The aim here is to find the strain along [0001] under uniaxial stress at which Ga2AsP (R3m) attains a density of 4.80 g/cm³, to within 0.01 g/cm³. The answer comes from calculations with r2SCAN+D3(BJ), run in GPAW. Calculations are available only at the following settings: -1.5, 0, +1.5 and +3 %.

The search begins at 0 %, where the result is 4.76 g/cm³. It is well established that stretching a crystal usually lowers its density. As the current result was too low, the setting -1.5 % was the sensible next choice, and it returned 4.80 g/cm³. With this result inside the tolerance, the search is complete after two runs.